This entry determines, by PBE calculations in Quantum ESPRESSO, the share of P replaced by Si at which Ga3InP4 (P-43m) attains a distance to the site's neighbours of 2.4364 Å within 0.0010 Å. For this question I am restricted to runs at 0, 6.25, 12.5 and 25 %.

The run at 0 % comes first and gives 2.4335 Å. The first run used a setting at one end of the available range, and its result was too low. Only the settings on one side of it are left, so I run 6.25 % next. It gives 2.4370 Å. With this value inside the tolerance, the search is complete after two runs. If I interpolate between the runs, exactly 2.4364 Å falls at roughly 5.18 %.